Screening crystals of four elements by maximum zone-centre phonon frequency without LO shift

We look for a crystal with a maximum zone-centre phonon frequency without LO shift of 288.70 cm⁻¹, give or take 20.00 cm⁻¹, among 12 crystals of four elements. Each candidate is calculated in turn with PET-OMAD-S in UPET. For every candidate we already know the mean atomic mass, as listed below.

```
candidate,structure,mean atomic mass (u)
Os2P2NCl,Pc,82
GaInSbP,R3m,84
HfTiSi2Ge2,C2,71
Ga3In2AuAs6,P3m1,90
Al2InAsP2,I-4m2,51
Pb4Te2SeS,Cm,149
ZnPb2Te2S,P-3m1,128
Ti2VC2N,P-3m1,31
Sc3GaIn2N6,C2/m,43
Y2Sc3AlN6,Cm,35
HfTi2C2N,P-3m1,52
MgZn2HgO4,P3m1,52
```

In crystals of four elements, as earlier results show, the maximum zone-centre phonon frequency without LO shift mostly decreases as the mean atomic mass becomes higher. This served as our guide in the search. First we calculate Sc3GaIn2N6 and obtain 586.50 cm⁻¹. The result is above the target. We therefore pick Ga3In2AuAs6, whose mean atomic mass is higher at 90 u, and obtain 253.62 cm⁻¹. The next candidate is chosen with a straight line through the last two results, which meets the target at a mean atomic mass of about 85 u. This is closest to GaInSbP (84 u), which gives 330.37 cm⁻¹. It is worth recording how this search ended. The runs completed so far, read alongside the search rule, indicate that the crystal we are looking for should have a mean atomic mass between 84 u and 90 u. None of the remaining candidates lies in that window, so the search closes without a result. Of the crystals computed, Ga3In2AuAs6 came closest, with 253.62 cm⁻¹.